### Finding a crystal with a chosen Young's modulus among crystals that contain platinum

The aim is to find which of 16 crystals that contain platinum has a Young's modulus of 107.45 GPa, to within 3.00 GPa. The Young's modulus is calculated with EAM in LAMMPS, one candidate at a time.

Values of the volume per atom for all candidates, obtained in earlier calculations, are collected in the table below.

```json
[
  {"candidate": "Fe3Co2Pt (P-3m1)", "volume per atom (Å³)": 11.47},
  {"candidate": "Ni3PdPt4 (P4mm)", "volume per atom (Å³)": 13.28},
  {"candidate": "Fe2Ni5Pd4Pt (Pm)", "volume per atom (Å³)": 12.72},
  {"candidate": "Fe3NiPdPt (Amm2)", "volume per atom (Å³)": 12.40},
  {"candidate": "Ag5Pt3 (Pm)", "volume per atom (Å³)": 15.96},
  {"candidate": "Pt5Mo (P-62m)", "volume per atom (Å³)": 15.36},
  {"candidate": "Co2NiPt (P4/mmm)", "volume per atom (Å³)": 11.72},
  {"candidate": "CoCuPt2 (R3m)", "volume per atom (Å³)": 13.23},
  {"candidate": "Fe2Ni4PdPt (Pmm2)", "volume per atom (Å³)": 11.90},
  {"candidate": "AgAu2Pt3 (C2)", "volume per atom (Å³)": 15.62},
  {"candidate": "Pt4W (I4/m)", "volume per atom (Å³)": 15.66},
  {"candidate": "Fe3Pd4Pt (Pmmm)", "volume per atom (Å³)": 13.59},
  {"candidate": "Ag4Pt (Immm)", "volume per atom (Å³)": 16.17},
  {"candidate": "Fe5Co6NiPt2 (P4mm)", "volume per atom (Å³)": 11.48},
  {"candidate": "FeCo2Pt (P4/mmm)", "volume per atom (Å³)": 11.87},
  {"candidate": "Fe2NiPt (Cmmm)", "volume per atom (Å³)": 11.80}
]
```

Among crystals that contain platinum, a larger volume per atom has mostly gone with a lower Young's modulus in earlier results, and the choice of candidates is guided by this. For Fe2NiPt, the first candidate, the Young's modulus comes out at 135.10 GPa. This is too high, so the next candidate has a larger volume per atom: Ni3PdPt4, with 13.28 Å³. It gives 172.19 GPa. The result for Ni3PdPt4 moved away from the target, against the rule of thumb, so volume per atom is not all that counts. The search continues. Since the result exceeds the target, Ag4Pt is chosen next for its larger volume per atom of 16.17 Å³. Its value is 105.59 GPa. Being within the tolerance, this crystal satisfies the search, and no further candidates are examined.